The target is an electron affinity of 3.752 eV for Si2Ge (C2/c), with a tolerance of 0.010 eV. We vary the thickness of a hydrogen-capped film with (001) faces and compute each setting with PBE in GPAW 26.7.0. The setup permits runs at 6.5, 9.7, 12.9 and 16.2 Å. No intermediate or further settings enter the calculation.

We start at 16.2 Å and obtain 3.795 eV. The value from the first run is too high. That run used an extreme setting, so the search moves to the one side left open and tries 12.9 Å. The result is 3.757 eV. The result meets the target of 3.752 eV within the tolerance, so the search stops here.